We sought the biaxial strain in the (001) plane at which the mean nearest-neighbour distance of Si7Ge3 (Imm2) reached 2.377 Å to within 0.001 Å, using Tersoff calculations in LAMMPS 22 Jul 2025. The search was limited to the settings for which runs were possible, namely -1.6, -0.8, 0, +0.8 and +1.6 %.

We started at 0 %, which gave 2.370 Å. Because stretching a crystal usually moves its atoms apart, and the value so far was too low, we moved to +0.8 %. It gave 2.377 Å. It was within the tolerance, so the search stopped there.